For BaHgPbSe3 (P-6), the pressure is sought at which the mean nearest-neighbour distance comes to 2.8911 Å, within 0.0050 Å. Each run is a calculation with PET-OMat-S in UPET. The set of settings at which calculations were possible is limited to 0, 2, 4 and 8 GPa.

At 2 GPa, the initial run yields 2.9278 Å.

The search has so far produced a value that is too high. As pressure usually brings the atoms closer together, the next run is made at 8 GPa, which returns 2.8343 Å.

A straight line through the last two results reaches the target at about 4.4 GPa. The nearest available setting is 4 GPa, which gives 2.8924 Å.

The target is thus reached within the tolerance, and the search ends here.